For 10 films with (001) faces, the electron affinity is calculated successively with PBEsol in Quantum ESPRESSO until one is found with a value of 1.149 eV, within 0.100 eV. The table below lists the mean nearest-neighbour distance of every candidate, taken from earlier calculations.

| candidate | crystal structure | film | mean nearest-neighbour distance (Å) |
|---|---|---|---|
| HfTiO4(001) | C2/m | 21.7 Å | 1.9415 |
| PbS(001) | rock salt | 14.7 Å | 2.8264 |
| PbSe(001) | rock salt | 15.4 Å | 2.9326 |
| La2CdSnO6(001) | P2_1/c | 9.0 Å | 2.1260 |
| AlN(001) | rock salt | 14.2 Å | 2.0144 |
| Cs2Se(001) | Pnma | 21.4 Å | 3.4737 |
| ZrHfO4(001) | P2_1/c | 5.4 Å | 1.9621 |
| KCl(001) | rock salt | 9.4 Å | 3.0998 |
| Al2O3(001) | C2/m | 21.9 Å | 1.7798 |
| CrO2(001) | P4_2/mnm | 5.8 Å | 1.7542 |

For films with (001) faces, the electron affinity has been found in most cases to decrease as the mean nearest-neighbour distance increases, which informs the selection of the next candidate.

1. Starting with La2CdSnO6(001), the calculated electron affinity amounts to 3.656 eV.
2. Because this value is above the target, the next calculation concerns KCl(001), whose mean nearest-neighbour distance is larger, at 3.0998 Å. It returns 1.222 eV.

Accordingly, this is the crystal sought, and no further candidates need to be examined.